**Finding the strain along [010] under uniaxial stress that gives CoWP (Pnma) a target density**

Here I determine, with PBEsol calculations in VASP, the strain along [010] under uniaxial stress at which CoWP (Pnma) has a density of 12.800 g/cm³ within 0.004 g/cm³. The available settings are -1, -0.5, 0, +0.5 and +1 %, and I have no runs between them.

At 0 %, the first result is 12.776 g/cm³.

Because stretching a crystal usually lowers its density and the current value is too low, the next setting to try is -0.5 %. It gives 12.798 g/cm³.

This result is within the tolerance, which ends the search after two runs.